The task here is to find, among 15 crystals that contain indium, a crystal whose band gap is 0.607 eV within 0.030 eV. Each candidate is calculated in turn with PBE+D3(BJ) in SIESTA 5.4.2.

The following table gives the formation energy for each candidate. All values come from earlier calculations.

```
candidate     structure  formation energy (eV/atom)
ZnIn2Te4          I-42m                     -0.2805
InSb3Te4Se2          Cm                     -0.2020
In4As3P             R3m                     -0.1956
ZnIn2Se4           Ama2                     -0.5579
In2CS              P3m1                      0.2002
In2Te5           Cmc2_1                     -0.1916
In2BrN              R3m                     -0.2037
AlInBiAs            R3m                     -0.0600
Al2In3Sb2As3        R3m                     -0.1545
Ga4InAs5            R3m                     -0.2872
Ga2In2TeSe3        P3m1                     -0.4298
In4TeSe2S          P3m1                     -0.4681
In4Se3S           P-6m2                     -0.5344
In2NCl              R3m                     -0.2809
GaInO3              R-3                     -1.7394
```

For crystals that contain indium, earlier results indicate that the band gap is mostly smaller where the formation energy is higher. The choice of candidates follows this trend.

Starting with ZnIn2Te4, we obtain a band gap of 0.648 eV. We are above the target, so a crystal with a higher formation energy comes next. For In2BrN, with -0.2037 eV/atom, the value is 0.599 eV. This is close enough to the target of 0.607 eV, so this is the crystal we set out to find.